Here the question is which of 12 films with (100) faces that contain vanadium gives a work function of 3.65 eV. A deviation of 0.08 eV is allowed. The work function is calculated candidate by candidate, using PBE in GPAW.

The table below shows the mean nearest-neighbour distance for each candidate. These values come from earlier calculations.

| candidate | crystal structure | film | mean nearest-neighbour distance (Å) |
|---|---|---|---|
| TaVN(100) | P4/nmm | 7.7 Å | 2.069 |
| V2SO3(100) | – | 9 Å, S at the surface | 1.923 |
| TiVO4(100) | Cmmm | 9.8 Å | 1.873 |
| VCo2NiSi2(100) | Pmn2_1 | 3.6 Å | 2.214 |
| NbV(100) | Cmmm | 9.6 Å | 2.597 |
| VPt2(100) | Immm | 9.6 Å | 2.573 |
| VReSi4(100) | C2/m | 3.9 Å | 2.516 |
| VS(100) | Pnma | 8.8 Å | 2.319 |
| TaVP2(100) | Imm2 | 8.1 Å | 2.389 |
| VMnP(100) | P4/nmm | 3.5 Å | 2.393 |
| NbVAsP(100) | Imm2 | 10.0 Å | 2.440 |
| V2Ga5(100) | P4/mbm | 4.5 Å | 2.560 |

Among films with (100) faces that contain vanadium, a larger mean nearest-neighbour distance mostly goes with a smaller work function. Earlier results show this. We use it to pick the next candidate.

1. VPt2(100) is calculated first. The result is 4.68 eV.
2. The value is too high. The next crystal, NbV(100), has a larger mean nearest-neighbour distance: 2.597 Å. It gives 3.60 eV.

That is close enough to 3.65 eV. So this crystal is the answer. It took two runs.